Finding the thickness of a film with (110) faces that gives SrS (rock salt) a chosen ionisation energy

Task: find the thickness of a film with (110) faces that brings the ionisation energy of SrS (rock salt) to 4.352 eV. The result may deviate by 0.030 eV. We compute with SCAN in VASP. Before these calculations, the structures had been relaxed with r2SCAN. The search is limited to the settings 4.2, 8.5, 12.7 and 16.9 Å.

A run at 16.9 Å comes first. It returns 4.288 eV. An extreme setting was tried first. The value there is too low. Only one direction is left open. Setting 12.7 Å is run next. It yields 4.293 eV. This moved toward the target but did not reach it. The next setting is 4.2 Å, beyond the last. It yields 4.796 eV. The runs at 4.2 Å and 12.7 Å lie on either side of the target. A run at 8.5 Å, between them, follows. It returns 4.358 eV. This is within tolerance. The answer is 8.5 Å, where the value is 4.358 eV. The search used four runs.